The task is to find a volume per atom of 14.1 Å³, within 0.7 Å³, among 11 crystals of space group P-1. Candidates are calculated one at a time using rev-vdW-DF2 in VASP.

For every candidate, the mean atomic mass is known beforehand and given below.

| candidate | mean atomic mass (u) |
|---|---|
| NiSb2F12 | 35 |
| BiSbS4 | 76 |
| Sn5PbO8 | 66 |
| Al2Ge4O11 | 31 |
| NbS2Br2 | 63 |
| Al2InTlBr8 | 84 |
| Sb6Te3Se4S2 | 100 |
| NbS3 | 47 |
| As2PH5O10 | 19 |
| Sn3Se2S4 | 71 |
| AsP2H5O10 | 17 |

In earlier results for crystals of space group P-1, the mean atomic mass and the volume per atom mostly rose together, with a higher mean atomic mass matching a larger volume per atom. This informs which candidate comes next.

We begin with Sb6Te3Se4S2, which gives 28.3 Å³. The result exceeds the target. We move to a lower mean atomic mass and take NbS3 (47 u), which yields 19.0 Å³. The straight line through the last two results reaches the target at a mean atomic mass of about 19 u. Next is As2PH5O10, whose mean atomic mass of 19 u is nearest, and the result is 9.7 Å³. A straight line through the last two results puts the target at a mean atomic mass of about 32 u. Of the remaining candidates, Al2Ge4O11 comes nearest (31 u), and it gives 13.8 Å³. The result for Al2Ge4O11, 13.8 Å³, is close enough to 14.1 Å³. That ends the search after four runs.